Looking for the share of Ge replaced by Si that gives Ge (diamond) a volume per atom of 24.0 Å³ (within 0.2 Å³). Using PBE in VASP. We can compute at 0, 12.5, 50, 75 and 100 % and at no other settings.

First calculation at 50 % gives 21.9 Å³. Under the target. A second setting is needed, 12.5 %. Result is 23.3 Å³. Closer, still short. Further to 0 %. Result: 23.9 Å³. Close enough to 24.0 Å³. Search done after three runs.